Suppose we need the lattice parameter b of AlB5As6 (Amm2) to be 3.453 Å, within 0.001 Å. Calculations with PBE+D3(BJ) in VASP tell us which pressure achieves this. Calculations are available only at the following settings: 0, 0.5, 1 and 2 GPa.

The search opens with a run at 0 GPa, which gives 3.458 Å. With the result too high, we can rely on a simple physical fact: pressure usually shortens the lattice parameters. The setting that this suggests next is 1 GPa, and it gives 3.448 Å. From a linear estimate based on the last two runs, the target should be reached near 0.50 GPa. The closest setting we can use is 0.5 GPa, and it yields 3.453 Å. This is close enough to 3.453 Å to end the search, which took three runs in total.